## Target bulk modulus of MgCl2 (CdI2 type): scan over share of Mg replaced by Ca

Calculations with PET-MAD-S 1.6+D3(BJ) in UPET 0.3.1 were run for MgCl2 (CdI2 type) to find the share of Mg replaced by Ca giving a bulk modulus of 23.6 GPa, within 0.4 GPa. Calculations were possible only at 0, 25, 50, 75 and 100 %, so the search was restricted to these settings.

The first run, at 0 %, gave 25.7 GPa.

The opening run sat at one end of the range of settings, and its result was too high. That left settings on one side only, and the run at 25 % that followed gave 23.8 GPa. This was within the tolerance, and the search ended there.